## Finding the share of In replaced by Al that gives GaIn4Sb3As2 (Cm) a chosen lattice parameter c

Our question is at what share of In replaced by Al the lattice parameter c of GaIn4Sb3As2 (Cm) reaches 17.3380 Å, allowing a tolerance of 0.0400 Å. To answer it, we run calculations with PBEsol in VASP. Only 0, 37.5, 50, 87.5 and 100 % are available as settings for the runs, and any answer must be chosen from among them.

Our first calculation, at 50 %, yields 17.8309 Å. So far the result is too high. With only one point we do not know which way the setting should move, so a second run at 100 % follows, giving 17.3621 Å. The result lies within the tolerance, which means the search is finished. Reaching 17.3380 Å took two runs.